For Si2GeSn3N8 (Pm), the biaxial strain in the (100) plane required to bring the mean nearest-neighbour distance to 1.841 Å, within 0.001 Å, was established by a series of PBEsol calculations with VASP. Only the settings -0.75, 0, +0.75 and +1.5 % could be sampled in the calculations.

The first calculation, performed at 0 %, yielded 1.844 Å. The value obtained so far was too high. Since stretching a crystal usually moves its atoms apart, the search moved to −0.75 %, which gave 1.841 Å. The target of 1.841 Å is thus met within the tolerance, and the search was concluded after two runs.